Here the goal is a mean nearest-neighbour distance of 2.5947 Å for MoTeSe (P6_3mc), to within 0.0007 Å, by adjusting the biaxial strain in the (0001) plane. I did the calculations with PBE+D3(BJ) in GPAW 26.7.0. My runs are limited to -1, -0.5, 0, +0.5 and +1 %, with nothing in between.

At 0 % the first calculation gives 2.5927 Å. The result so far is too low, and stretching a crystal usually moves its atoms apart. That points to +1 %, and the run there gave 2.5994 Å. A linear estimate from the last two runs gives roughly +0.30 %, so the next run was at +0.5 %, the closest I can do, with 2.5960 Å. Between the neighbouring settings 0 % and +0.5 %, the result crosses 2.5947 Å, yet both miss the tolerance. The best I have is +0.5 %, at 2.5960 Å. If you draw a straight line between the two, it reaches 2.5947 Å at about +0.30 %.